## Matching the minimum direct gap of Ge4Se3S (Pm) to a target through the biaxial strain in the (001) plane

We searched for the biaxial strain in the (001) plane that brings the minimum direct gap of Ge4Se3S (Pm) to 1.404 eV within 0.030 eV, using TASK in GPAW. All crystal structures had been relaxed with rev-vdW-DF2 before these calculations. We can run at -3, -2, -1 and 0 % and at no other setting.

Starting at 0 %, we obtain 1.576 eV.

With the first run at an extreme setting and its value too high, the search can only continue to one side. -2 % gives 1.219 eV.

A linear estimate from the last two runs puts the target at about -1.0 %, so we run the closest setting, -1 %, and get 1.399 eV.

That is within tolerance, so no further run is needed. The search took three runs.